The question here concerns NaLiS2 (P6_3/mmc): for what biaxial strain in the (0001) plane is its in-plane stress equal to -2.5 GPa, within 0.2 GPa? I address it with revTPSS, as implemented in VASP. Calculations are available only at the following settings: -3, -1.5, +1.5 and +3 %.

At +3 %, the starting point, the result is 2.1 GPa. The value so far is too high. Since more stretching needs more tensile stress, I move to +1.5 %, which gives 1.2 GPa. From the last two runs, a linear estimate puts the target at roughly -4.7 %. At -3 %, the nearest available setting, the result is -2.5 GPa. This lies within the tolerance of the target, so I end the search here, after three runs.

Every run mentioned above is listed in the next table, in the sequence in which I carried them out.

```
strain (%)  in-plane stress (GPa)
3                             2.1
1.5                           1.2
-3                           -2.5
```